The aim is to find, among 10 crystals of space group P4/mmm that contain nitrogen, one with a minimum direct gap of 1.567 eV (tolerance 0.050 eV). Each candidate is calculated in turn with HSE06 in VASP 6.6.1. Each candidate's mean nearest-neighbour distance, from earlier calculations:

```json
[
  {"candidate": "YMgNO", "mean nearest-neighbour distance (Å)": 2.25},
  {"candidate": "MgScNO", "mean nearest-neighbour distance (Å)": 2.18},
  {"candidate": "Ca2MgPN", "mean nearest-neighbour distance (Å)": 2.40},
  {"candidate": "ScAlN2", "mean nearest-neighbour distance (Å)": 2.15},
  {"candidate": "Mg3BN3", "mean nearest-neighbour distance (Å)": 1.75},
  {"candidate": "SrCa2SbN", "mean nearest-neighbour distance (Å)": 2.67},
  {"candidate": "SrCa2PN", "mean nearest-neighbour distance (Å)": 2.59},
  {"candidate": "LaMgNO", "mean nearest-neighbour distance (Å)": 2.33},
  {"candidate": "SrCa2AsN", "mean nearest-neighbour distance (Å)": 2.61},
  {"candidate": "LuMgNO", "mean nearest-neighbour distance (Å)": 2.23}
]
```

The choice is guided by earlier results for crystals of space group P4/mmm that contain nitrogen: where the mean nearest-neighbour distance is larger, the minimum direct gap is mostly smaller. Starting with SrCa2PN, the minimum direct gap comes out as 1.163 eV. Below the target, hence Ca2MgPN next, whose mean nearest-neighbour distance of 2.40 Å is smaller. Result: 0.326 eV. The result for Ca2MgPN moved away from the target, against the rule of thumb, so the mean nearest-neighbour distance is not all that counts. The search continues. Since the value is too low, we pick Mg3BN3 with its smaller mean nearest-neighbour distance (1.75 Å) and obtain 1.564 eV. The result is within tolerance, so this is the crystal sought, and the search ends after three runs.